**Finding the biaxial strain in the (001) plane that gives Ga2SbP (P-4m2) the wanted density**

The task here is to find the biaxial strain in the (001) plane at which Ga2SbP (P-4m2) has a density of 4.830 g/cm³, allowing 0.008 g/cm³ either way. The calculations use PBEsol in CP2K 2026.2. I can only run the calculation at the following settings: 0, +1, +2 and +3 %.

At 0 % the calculation gives 4.940 g/cm³. My result is too high at this point. Since stretching a crystal usually lowers its density, the next setting should be +1 %. It gives 4.886 g/cm³. Fitting a straight line through the two latest runs, I estimate +2.0 %. At +2 %, the closest setting available, the value is 4.832 g/cm³. That meets the tolerance, and the search is complete.

The table below lists all the runs I have just described, in the order in which I made them.

| strain (%) | density (g/cm³) |
|---|---|
| 0 | 4.940 |
| 1 | 4.886 |
| 2 | 4.832 |